**Finding the pressure that gives Co3IrSi3Ge (R3) a target lattice parameter c**

At which pressure does the lattice parameter c of Co3IrSi3Ge (R3) reach 7.953 Å, within 0.004 Å? Calculations with PW91 in GPAW 26.7.0 answer this. Only the settings 0, 2.5, 5 and 7.5 GPa are available for the runs, so the answer has to be one of these.

At 0 GPa, the first calculation gives 8.009 Å. It is known that pressure usually shortens the lattice parameters. Since the value so far is too high, this points the search toward 2.5 GPa, and that setting gives 7.981 Å. From a straight line through the two latest points, the target should be near 5.0 GPa. At 5 GPa, the nearest possible setting, we get 7.955 Å. The search is therefore complete after three runs, with the result within the tolerance.